### Step by step: matching a target effective hole mass among crystals of space group I4/mmm that contain fluorine

The task is to pick, from 11 crystals of space group I4/mmm that contain fluorine, a crystal whose effective hole mass is 1.874 mₑ, give or take 0.070 mₑ. Each candidate is calculated in turn with r2SCAN, using VASP.

For each candidate, the band gap is already known from earlier calculations. The table that follows lists them.

| candidate | band gap (eV) |
|---|---|
| Bi2Cl5F | 1.664 |
| Na5Cl4F | 5.042 |
| Cd4CF4 | 1.673 |
| Cs2SiCl2F4 | 6.208 |
| Na3ScBr4F2 | 3.984 |
| Li3ScCl4F2 | 4.620 |
| ScAg3Cl4F2 | 3.030 |
| Au5Cl4F | 1.207 |
| Cs2InAgCl2F4 | 2.644 |
| Rb2HgF4 | 2.351 |
| Na3ScI4F2 | 3.012 |

Earlier results for crystals of space group I4/mmm that contain fluorine show that those with a larger band gap mostly have a larger effective hole mass as well. We can use this to guide our choice among the candidates.

Our first choice is Na5Cl4F, and the calculation gives 2.020 mₑ. The result is above the target. Moving to a smaller band gap leads to Li3ScCl4F2, whose band gap is 4.620 eV. The calculation gives 2.588 mₑ. With Li3ScCl4F2, the value went the wrong way, even though the rule of thumb suggested otherwise. This shows that the band gap alone does not decide the result. The search goes on. Since the value exceeds the target, the next candidate should have a smaller band gap. The calculation for ScAg3Cl4F2, whose band gap is 3.030 eV, gives 2.149 mₑ. Joining the last two results with a straight line points to a band gap near 2.034 eV. We choose Rb2HgF4, whose band gap of 2.351 eV is closest, and get 0.856 mₑ. The last two results define a straight line, and that line meets the target at a band gap of about 2.886 eV. Of the remaining candidates, Na3ScI4F2, with 3.012 eV, is the best match. It gives 1.911 mₑ. This falls within the tolerance, so the search is complete after five runs, and this crystal is our answer.